# Mean nearest-neighbour distance of Ga3InCu4O8 (P-3m1) as a function of biaxial strain in the (10-10) plane

For Ga3InCu4O8 (P-3m1), the biaxial strain in the (10-10) plane is varied until the mean nearest-neighbour distance is within 0.0020 Å of 1.9050 Å. The runs use PBEsol in VASP. No runs can be made at settings other than -2, -1, 0, +1 and +2 %.

The first run, at −2 %, gives 1.8622 Å. So far the result is too low. It is known that stretching a crystal usually moves its atoms apart. This points to −1 % as the next setting, and it gives 1.8762 Å. Fitting a straight line to the last two results puts the target near +1.1 %. The run is made at +1 %, the nearest available setting, giving 1.9007 Å. The previous step did not go far enough, so +2 % is tried next, with the result 1.9111 Å. No setting meets the target. +1 % and +2 % are neighbouring settings whose results bracket 1.9050 Å, but neither lies within the tolerance. The closer one is +1 %, with 1.9007 Å. A straight line between the two results reaches 1.9050 Å at about +1.4 %.

For reference, all runs are tabulated below in the order of execution.

| strain (%) | mean nearest-neighbour distance (Å) |
|---|---|
| −2 | 1.8622 |
| −1 | 1.8762 |
| 1 | 1.9007 |
| 2 | 1.9111 |